My aim was to find the biaxial strain in the (001) plane for which the volume per atom of Co2Ni2Si3Ge (Pm) comes to 12.302 Å³ with an accuracy of 0.010 Å³. I did this with PBE in VASP 6.6.1. I could only run the calculations at -1.5, -1, -0.5 and 0 %.

My first run, at 0 %, gave 12.370 Å³. The value so far was too high. Since stretching a crystal usually gives it more volume, I moved to -0.5 %, which gave 12.303 Å³. Because this result is within the tolerance of the target, I did not need any further runs.